HfSnO4 (P-42_1m): setting the mean nearest-neighbour distance by strain along [110] under uniaxial stress

Our goal here: a mean nearest-neighbour distance of 2.066 Å for HfSnO4 (P-42_1m), within 0.002 Å, by choosing the right strain along [110] under uniaxial stress. All runs are done with r2SCAN in VASP 6.6.1. The available settings are -3, -1.5, 0, +1.5 and +3 %. Nothing in between can be computed.

Our starting point is +3 %, with a result of 2.077 Å. The result so far is too high. Since stretching a crystal usually moves its atoms apart, the next run uses 0 %, which gives 2.065 Å. The result lies within the tolerance, which completes the search. For the record, interpolation between runs gives about +0.25 % for exactly 2.066 Å.